# Searching crystals that contain selenium for a target minimum direct gap

This record asks which of 11 crystals that contain selenium has a minimum direct gap of 1.26 eV, to within 0.05 eV. The minimum direct gap is calculated for one candidate at a time with revPBE in GPAW. Before these calculations, all geometries had been optimised using PBE.

The table below gives the known mean atomic mass for every candidate.

```
candidate          mean atomic mass (u)
CdPbSeS (P3m1)                   107.66
Zn2Be2SeS3 (P3m1)                 40.49
ZnPtSe2 (C2/m)                   104.60
Pb5Te2Se3 (C2/m)                 152.81
MgPbSeS (Pmm2)                    85.63
Sc2Se2S (P-6m2)                   55.98
Al2CdSe4 (spinel)                 68.89
GaPSe4 (I-4)                      69.43
Pb6TeSe5 (P3m1)                  147.14
BiSbSe3 (Cc)                     113.53
SnSe2 (Fd-3m)                     92.22
```

The choice was guided by earlier results for crystals that contain selenium: where the mean atomic mass is higher, the minimum direct gap is mostly smaller.

Pb6TeSe5 is calculated first and gives 0.93 eV. Too low. Moving to a lower mean atomic mass, the search takes BiSbSe3, at 113.53 u, which returns 1.05 eV. Draw a straight line through the last two results. It reaches the target near a mean atomic mass of 54.71 u. The closest remaining candidate is Sc2Se2S (55.98 u), and it gives 1.23 eV. The search ends with this crystal, whose result is within the tolerance.